Screening of crystals that contain indium for a target formation energy

The formation energy of 12 crystals that contain indium is computed candidate by candidate at the HSE06 level in VASP 6.6.1 until a value of −0.943 eV/atom within 0.050 eV/atom is obtained.

Below, the candidates are given with the mean nearest-neighbour distance known from earlier calculations.

```
candidate   structure  mean nearest-neighbour distance (Å)
In2Cu2Te3S         C2                                 2.48
Al5InP6          P3m1                                 2.38
Al4InSb4P         I-4                                 2.55
ZnInAgTe3          Cm                                 2.70
In2SbAs          P3m1                                 2.70
TaInO4           P2/c                                 1.96
LaInAu2O4        C2/m                                 2.08
ScInN2         P4/nmm                                 2.24
GaInAg2O4        P2/c                                 2.05
LiInCd2Se4      I-42m                                 2.59
AlIn3O4          Amm2                                 2.01
InCuTeS            Cc                                 2.45
```

In previous results for crystals that contain indium, the mean nearest-neighbour distance and the formation energy tend to rise together, so a larger mean nearest-neighbour distance is taken to indicate a higher formation energy when candidates are selected. A value of −1.620 eV/atom is obtained for LaInAu2O4, the first candidate. As the result is too low, Al5InP6 is calculated next, its mean nearest-neighbour distance of 2.38 Å being larger. It yields −0.640 eV/atom. From a straight line through the two most recent results, a mean nearest-neighbour distance of about 2.29 Å is expected to meet the target. ScInN2 (2.24 Å) comes closest among those left and gives −0.923 eV/atom. The target of −0.943 eV/atom is thus met by this crystal, and no further candidates were examined.